The aim is to find, among 10 crystals that contain carbon, one whose band gap equals 1.81 eV within 0.07 eV. Candidates are calculated one at a time with RPBE, using Quantum ESPRESSO 7.5. The crystal structures had been relaxed with r2SCAN before these calculations. The table below gives the known mean atomic mass for every candidate.

```
candidate	structure	mean atomic mass (u)
ZrNb2CN2	I4/mmm	53
Ag2CO3	P6_3/mmc	46
TaVC	P-3m1	81
SiC	C2	20
Na3AgC2O6	P-6m2	25
NaAgCO3	P6_3/mmc	32
Nb3W3C2N4	Cm	76
NaAg3C2O6	P-3m1	39
TaNbC	P-3m1	95
Na2CO3	P6_3/mmc	18
```

Earlier results for crystals that contain carbon show that those with a higher mean atomic mass mostly have a smaller band gap. This guides the choice of candidates.

The calculation begins with Na2CO3 and yields 3.73 eV. The value is too high. We therefore turn to ZrNb2CN2, whose mean atomic mass is higher at 53 u, and obtain 0.00 eV. A straight line through the two most recent results meets the target at a mean atomic mass near 36 u. The nearest remaining candidate, NaAg3C2O6 with 39 u, gives 0.89 eV. A straight line through the last two results puts the target at a mean atomic mass of about 25 u. Of the remaining candidates, Na3AgC2O6 comes nearest (25 u), and it gives 1.84 eV. This crystal meets the target, and no further candidates are examined.